### Matching a required minimum direct gap within a set of crystals that contain carbon

Among 13 crystals that contain carbon, a crystal with a minimum direct gap of 3.537 eV, within 0.100 eV, was sought. Candidates were calculated one after another using PBEsol in VASP. For each candidate, formation energy was available from earlier calculations and is shown here.

| candidate | formation energy (eV/atom) |
|---|---|
| KAsCO (R3m) | -0.446 |
| HfC5N8 (I-4) | 0.158 |
| SiGe5Sn3C9 (P31m) | 0.505 |
| SrP2C (R-3m) | -0.007 |
| Si5PbC6 (P3m1) | 0.166 |
| SnCO4 (Cc) | -1.260 |
| MgAg2C2O6 (R-3) | -1.362 |
| SiPbC2 (P6_3mc) | 0.824 |
| Si3PbC4 (Amm2) | 0.331 |
| NaSrCO3F (P-6m2) | -2.384 |
| Si3GeC2 (Cmc2_1) | 0.090 |
| CdAgHCO3 (P-6m2) | -0.736 |
| SiCO4 (C2) | -1.960 |

Earlier results for crystals that contain carbon showed that those with a higher formation energy mostly had a smaller minimum direct gap. This guided the choice of candidates.

The first candidate was MgAg2C2O6, with a minimum direct gap of 1.579 eV. To bring the value up toward the target, NaSrCO3F was taken next for its lower formation energy of -2.384 eV/atom. The result was 3.556 eV. This crystal met the tolerance, and the search ended with it. In total, two runs were made.